Runs with PBEsol in VASP 6.6.1 are used to find the pressure at which InSbSe3 (R3m) has a lattice parameter c of 25.17 Å, to within 0.06 Å. Calculations are available only at the following settings: 0, 2, 4 and 8 GPa.

The first run, at 0 GPa, gives 25.81 Å. The next run uses 2 GPa and gives 25.43 Å. This choice follows from the value so far being too high, since pressure usually shortens the lattice parameters. A linear estimate from the last two runs puts the target at about 3.4 GPa. The closest setting available is 4 GPa, and it gives 25.13 Å. That is close enough to 25.17 Å, and no further runs are made. In total three runs were needed.

The complete record of these runs follows, arranged in the order in which they were performed.

```
pressure (GPa)  c (Å)
0               25.81
2               25.43
4               25.13
```